Finding the biaxial strain in the (001) plane at which SiGe2SnO8 (P-1) reaches a chosen minimum direct gap

The aim is a minimum direct gap of 3.96 eV for SiGe2SnO8 (P-1), within 0.01 eV, by changing the biaxial strain in the (001) plane. Each setting was calculated with G0W0@PBE, using VASP. The structures were not relaxed with the same method. That step had been done with r2SCAN beforehand. Since the calculations can only be done at -0.5, 0, +0.5 and +1 %, the question really comes down to which of these settings gets closest.

I started at +0.5 %, which gives 3.86 eV. This is below the target. With only one point it is not clear in which direction to move, so I tried 0 % next, which gives 3.95 eV. Since this is within the tolerance, the search is finished, with two runs in total.